Calculations with PBE, run in GPAW, are used here to find the biaxial strain in the (0001) plane that brings the density of Cu3Au3Sn2 (P-6m2) to 11.92 g/cm³ within 0.01 g/cm³. Runs are possible at -1, 0, +1 and +2 %, and at no other settings.

Starting at +2 %, the calculation gives 11.81 g/cm³. The result so far is too low, and physics points the way: stretching a crystal usually lowers its density. Moving accordingly to 0 % gives 12.01 g/cm³. By a linear estimate from the last two runs, the target lies near +0.9 %. The run at +1 %, the nearest setting available, gives 11.91 g/cm³. That is within the tolerance, so the search ends after three runs.